Goal of this search: an ionisation energy of 4.69 eV for GeSnSeS (single layer), with a tolerance of 0.01 eV. The setting varied is strain along a shortest lattice vector under uniaxial stress. Calculations use PBEsol in VASP 6.6.1. For this search, the available settings are -1, 0, +1 and +2 %. Values in between cannot be calculated.

The search begins at −1 %, with a result of 4.57 eV. At the end of the range, the first run gave a value that is too low. That leaves settings on one side only. Next is 0 %, which gives 4.63 eV. Draw a straight line through the last two results. It hits the target at about +1.0 %. We run the nearest setting, +1 %, and get 4.69 eV. Close enough. The target of 4.69 eV is reached, and the search ends after three runs.